This section asks what pressure brings the volume per atom of ZnBeS2 (P-4m2) to 16.107 Å³. A tolerance of 0.050 Å³ applies, and the calculations use PET-OMat-S in UPET. The accessible settings are limited to 0, 1.5, 3 and 6 GPa.

The first setting tried is 0 GPa. It gives 17.195 Å³. The value so far is too high. It is known that pressure lowers the volume per atom. The next run therefore uses 3 GPa, which gives 16.604 Å³. Drawing a straight line through the two latest points places the target near 5.5 GPa. The run is made at 6 GPa, the nearest available setting, and gives 16.102 Å³. With this value the target is reached within the tolerance. The search is complete.